## Finding the share of Au replaced by Ag that gives Au8Sn (I4/mmm) the density we want

To find the share of Au replaced by Ag at which the density of Au8Sn (I4/mmm) comes to 13.9 g/cm³ (within 0.4 g/cm³), I did a series of r2SCAN calculations with the unnamed code. For the setting itself, the options are limited to 0, 25, 50, 87.5 and 100 %.

Starting at 25 %, the calculation gave 15.5 g/cm³. Since the value was too high and a single run gives no direction, I tried 87.5 % next and got 11.0 g/cm³. Going by a straight line through the last two points, about 47 % should hit the target. The nearest setting, 50 %, gave 13.7 g/cm³. This lands close enough to the target of 13.9 g/cm³, and the search ended after three runs.